The question here is at which pressure the mean nearest-neighbour distance of Ge3C (P3m1) reaches 2.077 Å, within 0.002 Å. We answer it with LDA calculations in GPAW 26.7.0. Calculations are possible at 0, 4, 8 and 12 GPa, and at no other settings.

At 0 GPa, the first calculation comes out at 2.126 Å. The current result is too high. It is known that pressure usually brings the atoms closer together, so the search continues with 8 GPa. This gives 2.090 Å. The last two results, joined by a straight line, point to about 10.9 GPa. Running at the nearest available setting, 12 GPa, gives 2.077 Å. The result falls within the tolerance, which completes the search.

All runs are summarised in the following table, kept in the order in which they ran.

| pressure (GPa) | mean nearest-neighbour distance (Å) |
|---|---|
| 0 | 2.126 |
| 8 | 2.090 |
| 12 | 2.077 |